Which of 13 crystals that contain lead has a density of states near the Fermi level of 0.546 states/eV per atom, within 0.020 states/eV per atom? The density of states near the Fermi level is calculated with LDA in FLEUR, one candidate at a time. The crystal structures had been relaxed beforehand with PBE. For every candidate, the mean atomic mass is known in advance, as listed here.

| candidate | mean atomic mass (u) |
|---|---|
| Si6GePb (P3m1) | 56.0 |
| Al2GePbC (P3m1) | 69.2 |
| AuGe2Pb2 (Aea2) | 151.3 |
| PtPb2 (I4/mcm) | 203.2 |
| SnPbBiP (R3m) | 141.5 |
| Si2Pb (P3m1) | 87.8 |
| AuRhPb4 (I422) | 188.1 |
| Hg2PbSe2S (P-3m1) | 133.1 |
| Hg2PbP2 (P-4m2) | 134.1 |
| GePb (zinc blende) | 139.9 |
| Na2GePbS4 (C2/m) | 56.8 |
| LaPb3 (Cu3Au type) | 190.1 |
| PbSbO3 (cubic perovskite) | 75.4 |

Earlier results for crystals that contain lead show that a higher mean atomic mass mostly comes with a higher density of states near the Fermi level. This trend guides the choice of candidates. For Na2GePbS4, the first candidate, the density of states near the Fermi level comes out as 0.253 states/eV per atom. Since the value falls short of the target, a crystal with a higher mean atomic mass is chosen next. This is Hg2PbP2, at 134.1 u, which gives 0.481 states/eV per atom. A straight line through the last two results puts the target at a mean atomic mass of about 156.1 u. Of the remaining candidates, AuGe2Pb2 comes nearest (151.3 u) and gives 0.454 states/eV per atom. Against the rule of thumb, AuGe2Pb2 moved the result away from the target. The mean atomic mass is therefore not the only factor, and the search goes on. With the result too low, the search turns to a higher mean atomic mass. AuRhPb4, with 188.1 u, gives 0.545 states/eV per atom. This lies inside the tolerance, which identifies this crystal as the one sought.